# Matching a desired change in volume per atom across point defects in crystals that contain selenium

Calculations with VASP at the PBE+D3(BJ) level are applied to 8 point defects in crystals that contain selenium, one at a time, to find a crystal whose change in volume per atom is -3.24 % within 0.20 %. Earlier calculations provide the distance to the site's neighbours for every candidate, as summarised below.

```
candidate   crystal structure                                             defect  mean distance to neighbours (Å)
NbMoSe2S2               P-6m2                                           12.5% Cl                             2.46
TaWMo2Se8                P3m1                         Sb-doped, cell of 36 atoms                             2.92
TaWSe2S2                 P3m1                         Nb-doped, cell of 36 atoms                             2.52
Li3LaSeC                 P3m1                         As-doped, cell of 24 atoms                             2.58
W3MoSe7S                 P3m1                         Re-doped, cell of 36 atoms                             2.52
Al2Se2BrCl               Pmm2  12.5% Sb, −1.2% biaxial strain in the (001) plane                             2.68
GaInSe2                  P3m1                                              25% P                             2.34
Hf2Te2SeS                P3m1                          I-doped, cell of 24 atoms                             2.98
```

Earlier results for point defects in crystals that contain selenium point to a common trend: where the distance to the site's neighbours is larger, the change in volume per atom is mostly larger as well. This relation guided the choice of candidates.

The first candidate is Re-doped W3MoSe7S, whose change in volume per atom comes out as -0.75 %. The value lies above the target, which points to a candidate whose distance to the site's neighbours is smaller. For GaInSe2 with 25% P, with 2.34 Å, the result is -4.10 %. Drawing a straight line through the two most recent results places the target at a distance to the site's neighbours of roughly 2.39 Å, which leads to NbMoSe2S2 with 12.5% Cl (2.46 Å) and a result of -1.40 %. After three runs, the search ends without a match. Both the accumulated results and the selection rule point to a distance to the site's neighbours between 2.34 Å and 2.46 Å for the sought crystal, but no remaining candidate lies in this range, and the nearest result, -4.10 %, belongs to GaInSe2 with 25% P.